## Locating the strain along [010] under uniaxial stress at which Ti2W5 (C2/m) attains a given uniaxial stress

Calculations with EAM in LAMMPS 22 Jul 2025 are used to locate the strain along [010] under uniaxial stress at which the uniaxial stress of Ti2W5 (C2/m) reaches -2.59 GPa to within 0.50 GPa. Runs are limited to -1.6, -0.8, +0.8 and +1.6 %, and no intermediate settings are available.

We begin at +0.8 %, which gives 2.26 GPa.

Physically, more stretching needs more tensile stress. As the value so far is too high, the next run was made with -0.8 %, which yields -2.31 GPa. The result is within the tolerance of the target value, so no further runs are needed.